**A crystal with a target minimum direct gap among crystals of space group I-4m2**

To find which of 9 crystals of space group I-4m2 reaches a minimum direct gap of 1.801 eV (within 0.060 eV), I ran AM05 in SIESTA on one candidate after another. From earlier calculations I already had the mean nearest-neighbour distance of each candidate:

| candidate | mean nearest-neighbour distance (Å) |
|---|---|
| AlGa2As3 | 2.47 |
| Mg4PNCl2 | 2.36 |
| Al2B3Sb5 | 2.39 |
| Al2In3P5 | 2.47 |
| Al2InN3 | 1.95 |
| AlGa2Sb3 | 2.67 |
| NbInO4 | 2.01 |
| Mg4SbNCl2 | 2.42 |
| AlGa2P3 | 2.37 |

Earlier results for crystals of space group I-4m2 suggest that the minimum direct gap is mostly smaller when the mean nearest-neighbour distance is larger. That guided my choice.

I began with Al2In3P5. Its minimum direct gap comes out at 1.302 eV. To bring the value up, AlGa2P3 is chosen for its smaller mean nearest-neighbour distance (2.37 Å). Result: 1.756 eV. So this crystal is the answer, after two runs.